### Matching a wanted effective electron mass within crystals of four elements

The aim is to find which of 9 crystals of four elements has an effective electron mass of 2.56 mₑ to within 0.03 mₑ. Candidates are taken one at a time and calculated with PBE in GPAW. All structures used here were first relaxed with PBEsol. We start from results that are already available. Earlier calculations give the following values of band gap for the candidates.

| candidate | band gap (eV) |
|---|---|
| MgZn2CdTe4 (Pm) | 1.3 |
| Na6InAuS4 (R-3) | 1.0 |
| Zn2Al3GaO8 (R-3m) | 3.6 |
| Hf2TiSi3O12 (P2) | 4.4 |
| Cs2Ge2I3Cl3 (P-4m2) | 0.4 |
| ZnCdHg2S4 (Pm) | 0.4 |
| ZnAl4CdO8 (F-43m) | 3.3 |
| BaCaZr2O6 (Amm2) | 3.4 |
| CsSnI2Cl (Pmmm) | 1.6 |

Among crystals of four elements, a larger band gap mostly goes with a larger effective electron mass, according to earlier results. This guided which candidate to try next.

The search begins with BaCaZr2O6. Its effective electron mass is 0.75 mₑ. The last result falls short, so we go to Hf2TiSi3O12, where the band gap is larger (4.4 eV). The calculation gives 2.58 mₑ. Since this crystal meets the target, we stop here.